The aim is to find the biaxial strain in the (001) plane at which V5SiB2 (I4/mcm) has a density of 5.79 g/cm³, to within 0.02 g/cm³. Calculations use r2SCAN in VASP. The choice of setting is limited to -2, -1, 0, +1 and +2 %.

The search begins at 0 %, which gives 5.70 g/cm³. The value so far is too low. Since stretching a crystal usually lowers its density, the next setting is -2 %. It gives 5.86 g/cm³. A linear estimate from the last two runs puts the target near -1.1 %. We run at -1 %, the closest setting, and get 5.78 g/cm³. This lies within the tolerance. The search stops here, after three runs.